## Looking through crystals that contain scandium for a given elastic constant C11

The task here is to find, among 12 crystals that contain scandium, a crystal whose elastic constant C11 is 426 GPa within 10 GPa. Each candidate is calculated in turn with MACE-MPA-0 in MACE. For each candidate, the formation energy is already known from earlier calculations, and we list it below.

| candidate | structure | formation energy (eV/atom) |
|---|---|---|
| YSc2Al2N5 | R-3m | -1.5069 |
| ScGaN2O8 | P-4 | -1.0377 |
| ScAlO3 | cubic perovskite | -3.0043 |
| Mg2Sc6N | Fm-3m | -0.4399 |
| ScAlGaInS6 | R3 | -0.9419 |
| LaScB2Se6 | R-3 | -0.8807 |
| ScAlIn2O6 | P4/mmm | -1.9824 |
| Sc6InN7 | R-3m | -1.6316 |
| LaYSc2O6 | Fm-3m | -3.3515 |
| ScHf4N5 | I4/m | -1.8865 |
| ScCuTe2 | P3m1 | -0.7867 |
| Sc2CuAgO4 | P-6m2 | -2.4615 |

Earlier results for crystals that contain scandium show that those with a higher formation energy mostly have a lower elastic constant C11. We use this to guide the choice among the candidates. Starting with ScCuTe2, we obtain an elastic constant C11 of 90 GPa. The result lies below the target, and we therefore turn to a crystal with a lower formation energy: ScAlO3, whose formation energy is -3.0043 eV/atom. It gives 421 GPa. The result agrees with the target within the tolerance, so the search ends with this crystal.